### Zn3CdO4 (Pm): setting the mean nearest-neighbour distance by biaxial strain in the (001) plane

The task: find the biaxial strain in the (001) plane at which the mean nearest-neighbour distance of Zn3CdO4 (Pm) comes to 2.015 Å, within 0.002 Å. The runs use PBE in the unnamed code. Only a limited set of settings is available. It consists of -3, -1.5, 0, +1.5 and +3 %.

The first run, at +3 %, gives 2.033 Å.
We know that stretching a crystal usually moves its atoms apart. The current value is too high. This points to +1.5 % as the next setting. The result is 2.025 Å.
The linear estimate from the last two runs is -0.4 %. Nearest to that is 0 %, which gives 2.016 Å.
Close enough. The target of 2.015 Å is reached, and the search ends after three runs.